We have 9 crystals of three elements and want one whose bulk modulus is 56.32 GPa, give or take 3.00 GPa. We calculate the bulk modulus for one candidate after another with PBE+D4 in CP2K.

Earlier calculations tell us the mean nearest-neighbour distance of all the candidates. Let us write them down.

```
candidate        mean nearest-neighbour distance (Å)
In2SbP (P-4m2)                                2.6567
Al2SbP (P-4m2)                                2.4674
BiSbSe3 (R3m)                                 2.8778
GaBP2 (R3m)                                   2.0642
K3SbTe4 (I-43m)                               3.0426
In2SeS (P-6m2)                                2.6037
ZnCdSe2 (R3m)                                 2.5120
Hg2SeS (P-4m2)                                2.6067
Al3BN4 (P-43m)                                1.7382
```

If we look at earlier results for crystals of three elements, a larger mean nearest-neighbour distance mostly comes with a lower bulk modulus. We choose the next candidate with that in mind.

We try BiSbSe3 first and find 42.53 GPa. Too low. We move to a smaller mean nearest-neighbour distance and take In2SbP, whose mean nearest-neighbour distance is 2.6567 Å. It gives 51.01 GPa. We take a linear estimate through the last two results: a mean nearest-neighbour distance of about 2.5183 Å. The best match left is ZnCdSe2, at 2.5120 Å, which gives 54.83 GPa. This crystal meets 56.32 GPa, and we need to look no further.